This problem asks for the share of Zn replaced by Cd that brings the Debye temperature of ZnSe (zinc blende) to 201.5 K, within 5.0 K. Each run is a PET-OMAD-S calculation in UPET 0.3.1. The settings for which runs can be made are limited to 0, 25, 50, 75 and 100 %. Values between or beyond these cannot be calculated.

The search begins at 25 %, where the result is 247.2 K. The value is too high, and with only one run the direction is undetermined. The second run, at 50 %, gives 223.0 K. A straight line through the last two runs reaches the target at about 72 %. The nearest available setting is 75 %, which gives 201.8 K. The target is thus met within the tolerance, and the search concludes after three runs.

For reference, all runs are collected in the following table in the sequence in which they were made.

```
share replaced (%)  elastic Debye temperature (K)
25                                          247.2
50                                          223.0
75                                          201.8
```